**Tuning the band gap of Zn2GaCuTe4 (I-42m) by biaxial strain in the (100) plane**

I want the biaxial strain in the (100) plane at which the band gap of Zn2GaCuTe4 (I-42m) reaches 0.744 eV, within 0.006 eV. I calculate it with AM05 in VASP 6.6.1. Runs are possible at -1.6, -0.8, 0, +0.8 and +1.6 % only.

I start at 0 %. It gives 0.715 eV. Too low, direction unknown. I try -0.8 % and get 0.732 eV. From a straight line through the last two runs: about -1.36 %. Next run at -1.6 %, the closest I can use. Result: 0.747 eV. That is within the tolerance, so I stop here.

For reference, I list the runs above in chronological order.

| strain (%) | band gap (eV) |
|---|---|
| 0 | 0.715 |
| -0.8 | 0.732 |
| -1.6 | 0.747 |